At which pressure does the lattice parameter b of W5Mo3 (P2) come to 8.8573 Å? The tolerance is 0.0070 Å. To answer this, I ran r2SCAN calculations in VASP. Runs are possible only at the following settings: 0, 4, 8, 12 and 16 GPa.

The first calculation is at 0 GPa. The result is 8.9671 Å. So far the result is too high. Since pressure usually shortens the lattice parameters, the next setting should be 4 GPa. The run with 4 GPa gives 8.9296 Å. A straight line through the last two runs reaches the target at about 11.7 GPa. The nearest available setting is 12 GPa. It gives 8.8608 Å. This value is close enough to 8.8573 Å. No further runs are needed.